# Matching the lattice parameter c of Be2SiGeP4 (I-4) to a goal through the share of P replaced by As

The question here is at which share of P replaced by As the lattice parameter c of Be2SiGeP4 (I-4) reaches 10.428 Å, within 0.030 Å. We answer it with MACE-MPA-0+D3(BJ) calculations in MACE. The available settings are limited to 0, 25, 50, 75 and 100 %.

At 25 %, the first calculation yields 10.320 Å. Since the value is too low and one run shows no direction, we add a run at 75 %. It comes out at 10.572 Å. A straight line through the last two runs reaches the target at about 46 %. The nearest setting available is 50 %, which gives 10.416 Å. The result falls within the tolerance, so the search is finished after three runs.